Which of 11 crystals of three elements has a volume per atom of 14.03 Å³, within 0.50 Å³? The volume per atom is calculated for one candidate at a time with PBE in VASP 6.6.1.

The mean atomic mass is known for all candidates and is given below.

| candidate | structure | mean atomic mass (u) |
|---|---|---|
| Pt2SnSe3 | P-4m2 | 124.3 |
| Si2BiTe5 | R-3m | 112.9 |
| ZrSiO4 | I4_1/amd | 30.6 |
| CePt3B | P4mm | 147.2 |
| SiCN | Cmcm | 18.0 |
| Al3Ga3N2 | P4/mmm | 39.8 |
| ZnGe2N | Pmmm | 56.2 |
| Ti2SnS | P6_3/mmc | 61.6 |
| Ga4AsN3 | P3m1 | 49.5 |
| TiMnH6 | Fm-3m | 13.6 |
| GaHgS | P-6m2 | 100.8 |

Among crystals of three elements, a higher mean atomic mass mostly goes with a larger volume per atom, as earlier results show. We use this to choose among the candidates. Starting with CePt3B, we obtain 16.48 Å³. Too high. Following the rule of thumb, we pick Pt2SnSe3, with a lower mean atomic mass of 124.3 u. The result is 20.56 Å³. Pt2SnSe3 gives a result further from the target, although the rule of thumb suggested otherwise. Other factors besides the mean atomic mass play a role. The search continues. To lower the result, we choose a lower mean atomic mass. The candidate GaHgS (100.8 u) gives 22.87 Å³. The result for GaHgS moved away from the target, against the rule of thumb. So the mean atomic mass does not decide everything. The search continues. To lower the result, we choose a lower mean atomic mass. The candidate Ga4AsN3 (49.5 u) gives 14.32 Å³. This result is within the tolerance, so this is the crystal being sought.